This section identifies which of 11 films with (110) faces that contain oxygen has an electron affinity of 1.8 eV, within 0.1 eV. The electron affinity is calculated for one candidate at a time with PBEsol in the unnamed plane-wave code. The band gap of every candidate is known from earlier calculations and is given in the following table.

| candidate | crystal structure | film | band gap (eV) |
|---|---|---|---|
| Mg3Zn2O5(110) | I4/mmm | 4.2 Å | 2.17 |
| YTaO4(110) | C2/c | 14.2 Å | 3.88 |
| MgZn4O5(110) | I4/mmm | 4.3 Å | 1.10 |
| PaYO4(110) | I4_1/amd | 7.5 Å | 3.00 |
| Th5Si5S4O16(110) | – | 13 Å, S at the surface | 2.08 |
| YPO4(110) | I4_1/amd | 4.9 Å | 4.54 |
| Mg2As2O7(110) | C2/m | 5.1 Å | 3.42 |
| Mn2As2O7(110) | C2/m | 10.4 Å | 0.63 |
| Zn2CuGeO4(110) | – | 8 Å, Ge at the surface | 0.39 |
| BeO(110) | P4_2/mnm | 8.2 Å | 5.37 |
| Ti3Pb2O8(110) | C2/m | 5.3 Å | 2.72 |

In earlier work on films with (110) faces that contain oxygen, crystals with a larger band gap were mostly found to have a smaller electron affinity. The search uses this tendency to select candidates.

Mg3Zn2O5(110) is taken first and gives 2.9 eV. A result above the target calls for a crystal with a larger band gap. The next candidate, Mg2As2O7(110) (3.42 eV), gives 4.2 eV. With Mg2As2O7(110), the result moves away from the target, which shows that the band gap is not all that counts. The search is continued. Since the result is too high, YPO4(110) is chosen next for its larger band gap (4.54 eV). Its calculation yields 2.9 eV. This is too high, so a crystal with a larger band gap is taken next: BeO(110), whose band gap is 5.37 eV. It gives 1.8 eV. With its result inside the tolerance, this crystal is the one sought, and no further candidates are examined.